The question addressed here is which of 11 crystals of space group Cm reaches a band gap of 3.101 eV, with a tolerance of 0.100 eV. It is answered by calculating the band gap with HSE06 in VASP, candidate by candidate. The calculations start from structures that had already been relaxed at the r2SCAN level. Each candidate is listed below with its previously known mean atomic mass.

| candidate | mean atomic mass (u) |
|---|---|
| HfSi5Ge6 | 62.9 |
| Al3InN4 | 31.5 |
| TaNbAsP | 94.9 |
| Al5Ga3Sb8 | 82.4 |
| Zn3Ga3Sb2AsS3 | 68.3 |
| Sn8Pb2Te5Se5 | 119.8 |
| BiSbTe2Se | 133.0 |
| BaSrBi2O6 | 73.9 |
| MgAlGaO4 | 26.4 |
| MgZrS3 | 42.3 |
| In2Cd3SnO8 | 58.1 |

Previous results for crystals of space group Cm suggest that the band gap is mostly smaller when the mean atomic mass is higher, and the candidates are chosen accordingly.

Calculated first, BiSbTe2Se gives a band gap of 0.772 eV. Too low. The search turns to Al5Ga3Sb8, whose mean atomic mass of 82.4 u is lower, and finds 1.170 eV. This lies below the target. With its lower mean atomic mass of 42.3 u, MgZrS3 is calculated next and gives 1.275 eV. With the value too low, MgAlGaO4 is chosen next for its lower mean atomic mass of 26.4 u. The calculation returns 5.111 eV. The straight line defined by the last two results meets the target at a mean atomic mass of approximately 34.7 u. The next calculation is therefore for Al3InN4, whose mean atomic mass of 31.5 u is the closest available, and it gives 3.525 eV. The search ends here without a match. Judging by the results obtained so far and by the rule that guided the search, the crystal sought should have a mean atomic mass between 31.5 u and 42.3 u, yet none of the candidates not yet computed falls within that interval. The closest value found was that of Al3InN4, at 3.525 eV.